### Searching crystals that contain nitrogen for a target band gap

We ask which of 12 crystals that contain nitrogen has a band gap of 5.0 eV, within 0.2 eV. We compute the band gap for one candidate at a time with r2SCAN in the unnamed plane-wave code.

For guidance, the known mean atomic mass of each candidate appears below.

| candidate | structure | mean atomic mass (u) |
|---|---|---|
| LuN | rock salt | 94.5 |
| H3C5I2N | Fmm2 | 30.1 |
| Si3C3N8 | P-6 | 16.6 |
| BN | Cmm2 | 12.4 |
| YN | rock salt | 51.5 |
| CrN | Pmmn | 33.0 |
| TiN | rock salt | 30.9 |
| Si3C3N8 | Pm | 16.6 |
| H7N2F | Pca2_1 | 5.4 |
| Ti3AgN | Pm-3m | 53.1 |
| Ge2SiN4 | Pm | 32.8 |
| NH4Br | P-43m | 16.3 |

In earlier results for crystals that contain nitrogen, a higher mean atomic mass usually accompanies a smaller band gap. Candidates are chosen with this in mind.

The first candidate is LuN. Its band gap comes out as 0.2 eV. The result is too low. We therefore pick a crystal with a lower mean atomic mass: CrN, at 33.0 u. It gives 0.3 eV. The result undershoots. A lower mean atomic mass should help, so we take H7N2F (5.4 u). It returns 5.4 eV. By a linear estimate, the target corresponds to a mean atomic mass of about 7.6 u. BN, at 12.4 u, is the nearest remaining choice. It yields 4.9 eV. The target, 5.0 eV, is thus met by this crystal. In total the search took four runs.